# Finding the pressure that gives GeO2 (rutile) a target band gap

The aim is to find the pressure at which GeO2 (rutile) has a band gap of 1.91 eV (tolerance 0.03 eV). Calculations were run with LDA in Quantum ESPRESSO 7.5. The crystal structures had been relaxed beforehand with PBEsol, not with the method used for these calculations. The available settings are limited to 0, 3, 6, 9 and 12 GPa.

The first run, at 6 GPa, gives 1.85 eV. The value is below the target. With only one point the direction is unclear, so 9 GPa is tried next, giving 2.00 eV. The search ends without a match. The target of 1.91 eV lies between the results for 6 GPa and 9 GPa, which are neighbours among the available settings, yet both are outside the tolerance. 6 GPa comes closest with 1.85 eV. Interpolating linearly gives roughly 7.2 GPa.